## A target band gap among crystals of space group R-3m

For a set of 8 crystals of space group R-3m, the task is to find one with a band gap of 1.0 eV, within 0.1 eV. Candidates are calculated one by one with revPBE+D3(BJ) in CP2K. Before these calculations, the structures were relaxed with a different method, PBE. Below, the table lists the mean atomic mass of each candidate, which is already known.

| candidate | mean atomic mass (u) |
|---|---|
| In2SbN | 91 |
| Na4BiSb3Se8 | 81 |
| Na4Bi3SbSe8 | 92 |
| Mg6ZnO7 | 23 |
| In2SbP | 96 |
| Al4C3 | 21 |
| CaMgO2 | 24 |
| In2SbAs | 107 |

The next candidate was chosen using a trend from earlier results for crystals of space group R-3m: a higher mean atomic mass mostly goes with a smaller band gap.

The first candidate is Al4C3, and its band gap comes out as 1.5 eV. This is too high, so a crystal with a higher mean atomic mass is next: Mg6ZnO7, whose mean atomic mass is 23 u. It gives 3.3 eV. Mg6ZnO7 moves the result away from the target instead of closer, so other factors besides the mean atomic mass matter. The search goes on. Since the value is too high, the next candidate is Na4BiSb3Se8, with a higher mean atomic mass of 81 u. Its result is 1.0 eV. This crystal meets the target within the tolerance, which ended the search after three runs.